Search for a target density among crystals that contain sulfur

We search 11 crystals that contain sulfur for a density of 4.123 g/cm³, allowing a tolerance of 0.100 g/cm³. Each candidate is treated individually with UPET 0.3.1 at the PET-MAD-S 1.6 level. For every candidate, the mean atomic mass is available beforehand and is summarized in the table.

```json
[
  {"candidate": "MgCd3S4 (Amm2)", "mean atomic mass (u)": 61.22},
  {"candidate": "ZrHfTi2S8 (P1)", "mean atomic mass (u)": 51.83},
  {"candidate": "YAuS2 (P3m1)", "mean atomic mass (u)": 87.50},
  {"candidate": "SnPbSeS (P4/mmm)", "mean atomic mass (u)": 109.24},
  {"candidate": "Ba2SrSc2S6 (I4mm)", "mean atomic mass (u)": 58.60},
  {"candidate": "Lu4SeS3 (Pm-3m)", "mean atomic mass (u)": 109.38},
  {"candidate": "Hg5Te4S (R3m)", "mean atomic mass (u)": 154.54},
  {"candidate": "Zn5TeS4 (R-3m)", "mean atomic mass (u)": 58.27},
  {"candidate": "CdAg2SiS4 (I-42m)", "mean atomic mass (u)": 60.56},
  {"candidate": "AlInAu2S4 (P222_1)", "mean atomic mass (u)": 83.00},
  {"candidate": "Sb2Te2S (P2_1/m)", "mean atomic mass (u)": 106.16}
]
```

Earlier results for crystals that contain sulfur show that those with a higher mean atomic mass mostly also have a higher density. This tendency guides the choice of candidates.

Calculation of the density of Ba2SrSc2S6, the first candidate, gives 3.571 g/cm³.

The result being too low, the search proceeds to MgCd3S4, whose mean atomic mass of 61.22 u is higher. It returns 4.122 g/cm³.

With this result, the desired crystal has been found after two runs in total.